# Setting the mean nearest-neighbour distance of YScGaN3 (Imm2) by varying the pressure

We ask at which pressure the mean nearest-neighbour distance of YScGaN3 (Imm2) reaches 2.1752 Å, within 0.0020 Å. We answer this with SevenNet-l3i5 calculations in SevenNet 0.13.0. Calculations are available only at 0, 5, 10 and 15 GPa.

At 5 GPa, the first calculation yields 2.1917 Å.
The current result is too high. It is known that pressure usually brings the atoms closer together. This points to 10 GPa, which yields 2.1759 Å.
The search is complete after two runs, as this result lies within the tolerance.